This search looks for a crystal among 10 crystals of space group Cm whose effective electron mass comes to 0.26 mₑ, to within 0.01 mₑ. Each is calculated in turn with PW91 in GPAW 26.7.0. Geometry came from a prior r2SCAN relaxation.

Band gap of the candidates, from earlier calculations:

| candidate | band gap (eV) |
|---|---|
| Y2ScInN4 | 0.995 |
| Zn4TeSeS2 | 0.912 |
| CaMg2CdO4 | 1.873 |
| Mg4TeSeS2 | 1.980 |
| Cd4TeSeS2 | 0.397 |
| CaMg2CdTe4 | 1.779 |
| ScAlN2 | 2.653 |
| CaMg2CdS4 | 2.499 |
| Zn2Cd2HgTe5 | 0.435 |
| CaMg2CdSe4 | 1.932 |

Guide for the selection: in earlier results for crystals of space group Cm, band gaps and effective electron masses mostly rise together.

CaMg2CdSe4 is run first and gives 0.19 mₑ.

This lies below the target. A crystal with a larger band gap is tried next: Mg4TeSeS2, at 1.980 eV. The result is 0.24 mₑ.

Result too low. Next candidate CaMg2CdS4, band gap 2.499 eV, larger than before. Result 0.26 mₑ.

This crystal meets the target within tolerance. The search stops here.